Tuning the density of KNaH2S2 (Pm) by share of S replaced by Se

At which share of S replaced by Se does the density of KNaH2S2 (Pm) reach 1.97 g/cm³, within 0.03 g/cm³? PBE calculations in the unnamed plane-wave code are used to find out. No settings other than 0, 25, 50 and 100 % can be run.

Starting from 50 % gives 2.03 g/cm³.
The value is too high, but a single point gives no direction. At 100 % the result is 2.53 g/cm³.
The result moved away from the target. Reversing direction, the next run at 25 % returns 1.90 g/cm³.
No available setting reaches the target of 1.97 g/cm³ within the tolerance. The target lies between the results at the neighbouring settings 25 % and 50 %, but neither is close enough. The closest is 50 %, with 2.03 g/cm³. A straight line between the two results reaches 1.97 g/cm³ at about 38 %.

All runs described above are listed below in the order they were made.

```
share replaced (%)	density (g/cm³)
50	2.03
100	2.53
25	1.90
```